**Matching a target density within a set of crystals that contain tellurium**

In this protocol the density of 10 crystals that contain tellurium is calculated one crystal after the other with PBEsol in VASP until one of them reaches 8.0 g/cm³ within 0.1 g/cm³.

The table below gives the known mean atomic mass of all candidates.

| candidate | structure | mean atomic mass (u) |
|---|---|---|
| Zn2Cd2TeSeS2 | Fmm2 | 78.3 |
| Mn2TeSe | R-3m | 79.1 |
| Li2Cr3TeO8 | R-3m | 30.4 |
| AsTe | P6_3/mmc | 101.3 |
| Ge2SnTe3 | P-3m1 | 107.8 |
| Fe4Te3Se | P-6m2 | 85.6 |
| Nb4AlTe8 | F-43m | 109.2 |
| Pd2PtSnTe4 | P-1 | 129.6 |
| Ge4SnTe5 | R3m | 104.7 |
| Hg5TeSe4 | I-4m2 | 144.6 |

Earlier results for crystals that contain tellurium show that those with a higher mean atomic mass mostly also have a higher density, and this guides the choice of the next candidate.

The first candidate is Li2Cr3TeO8, for which the density comes out as 4.7 g/cm³. This is too low, so the next candidate should have a higher mean atomic mass. We choose Ge4SnTe5, whose mean atomic mass is 104.7 u, and obtain 6.4 g/cm³. Because the last result is too low, we move to Hg5TeSe4, whose mean atomic mass of 144.6 u is higher. The calculation yields 8.0 g/cm³. The crystal therefore matches the target within the tolerance and is the one the search was looking for.